To find which of 12 crystals of space group Fd-3m reaches a density of 4.63 g/cm³ (within 0.20 g/cm³), I ran MACE-MPA-0 in MACE 0.3.16 on one candidate after another. Here are the candidates with their known mean atomic mass:

```
candidate	mean atomic mass (u)
LiInTe2	94
TaNbC2	74
Hg2Pt2O7	82
AlAg	67
SiO2	20
Pb2As2O7	61
RbOs2O6	62
La2Hf2O7	68
Cd2Sb2O7	53
Cu3S4	46
Zr3N4	47
CsW2O6	66
```

Among crystals of space group Fd-3m, a higher mean atomic mass has mostly gone with a higher density in earlier results. I relied on that when picking candidates.

The first candidate is AlAg, and its density comes out as 6.51 g/cm³.

With the value too high, the next candidate is Cd2Sb2O7, with a lower mean atomic mass (53 u). It yields 6.81 g/cm³.

That result for Cd2Sb2O7 goes against the trend, so the mean atomic mass alone doesn't decide it. I continued from this point. Since the value is too high, the next choice is Cu3S4, whose mean atomic mass is lower at 46 u. The result is 4.52 g/cm³.

This crystal is the one I was searching for.